# Screening crystals of four elements by effective hole mass

Which of 14 crystals of four elements has an effective hole mass of 0.5 mₑ, within 0.1 mₑ? The effective hole mass is calculated with PW91 in SIESTA 5.4.2, one candidate at a time. For each candidate, the band gap was obtained in earlier calculations. The values are collected here.

```
candidate,band gap (eV)
ZnCdHg2S4 (Pm),0.4
BaZrAl2O6 (P4/mmm),1.7
Mg2Zn2CdO5 (R3m),0.9
La4Se3S2O2 (Amm2),1.0
MgCd3Se2S2 (Cm),1.1
ScZnTlO4 (R3m),0.9
LaZnPO (P4/nmm),0.7
TaNbV2O10 (Pm),1.6
ZnH2SO5 (P-1),4.4
YTi2AuO6 (Pmn2_1),1.3
Mg3Hg2SeS4 (R3m),0.5
ScInSi2O7 (C2),3.4
Li2TiWO6 (R3),3.6
Ba2HfTiO6 (Amm2),2.8
```

For crystals of four elements, the band gap and the effective hole mass mostly rise together in earlier results, with a larger band gap going with a larger effective hole mass. The choice below follows this.

As a first candidate, Mg3Hg2SeS4 gives 0.3 mₑ. The result is too low, so the search moves to a larger band gap. For LaZnPO, with 0.7 eV, the value is 0.4 mₑ. This crystal matches the target of 0.5 mₑ within the tolerance, so it is the one we were looking for.